### Locating the isotropic strain that yields a desired shortest interatomic distance for TiN (rock salt)

Using the unnamed code with PBE, we search for the isotropic strain that brings the shortest interatomic distance of TiN (rock salt) to 2.154 Å within 0.007 Å. Calculations are available only at -5.73, -3.83, -1.33, -0.89, 0 and +1.28 %.

A first calculation at 0 % returns 2.124 Å. The value obtained so far is too low. It is known that stretching the lattice lengthens the bonds, so the search moves to +1.28 % and obtains 2.151 Å. The search is complete after two runs, since this value matches the target within the tolerance.